Electron affinity of SiGe (zinc blende) as a function of thickness of a hydrogen-capped film with (110) faces

The aim is to find the thickness of a hydrogen-capped film with (110) faces at which SiGe (zinc blende) has an electron affinity of 3.51 eV, within 0.02 eV. The electron affinity is calculated with PBEsol in Quantum ESPRESSO. Calculations are available only at 5.9, 9.8, 13.8 and 17.7 Å.

At 17.7 Å, the first run yields 3.66 eV.

With the extreme setting already giving too high a value, only settings in one direction are left to test. Next is 9.8 Å, with a result of 3.50 eV.

This meets the target of 3.51 eV within the tolerance, and no further runs are needed.